Which of 12 crystals of 5 elements has a band gap of 4.27 eV, within 0.10 eV? We calculate the band gap one candidate at a time with PBE in SIESTA. For each candidate, the formation energy is already known from earlier calculations:

```
candidate             formation energy (eV/atom)
Ga4In4Sb5AsP2 (Fmm2)                      −0.156
CsRbNa4B2O6 (Pmm2)                        −2.087
Cs2NaLiH4O4 (Cm)                          −1.431
CaYCuAgO5 (P4mm)                          −1.747
Ba3ZrHfSnO9 (Amm2)                        −3.047
Hf4ZnAlGa5Ag (P-1)                        −0.333
ScAlGaInN4 (Pm)                           −0.978
BaSrPb2S4O16 (Pm)                         −1.769
Mg4SiGe2SnN8 (P1)                         −0.735
Al3In3Bi2SbAs3 (Cm)                       −0.112
Al3Ga2InP2N4 (Cm)                         −0.544
Zn3PbTeSe2S (Pm)                          −0.489
```

Earlier results for crystals of 5 elements show that those with a higher formation energy mostly have a smaller band gap, which guides our choice among them. Our first calculation, for Cs2NaLiH4O4, yields 2.72 eV. The value is too low, and BaSrPb2S4O16, having a lower formation energy of −1.769 eV/atom, is therefore examined. It gives 4.21 eV. With this result the crystal meets the target of 4.27 eV, and we stop after two runs.